The search concerned NaLaSn2O6 (Fm-3m): at which pressure would its band gap be 1.678 eV, within 0.030 eV? It was carried out with RPBE in SIESTA. Before these calculations, the structures had been relaxed with a different method, r2SCAN. Calculations could be performed at 0, 2.5, 5 and 10 GPa, and at these settings alone.

The search began at 0 GPa, where the value came out at 1.501 eV. The opening run sat at the limit of the available settings and fell short of the target. With every remaining setting lying on one side, 5 GPa followed and gave 1.863 eV. A linear estimate from the last two runs placed the target near 2.4 GPa. The run was made at the nearest available setting, 2.5 GPa, and gave 1.685 eV. With this value inside the tolerance, the search was complete after three runs.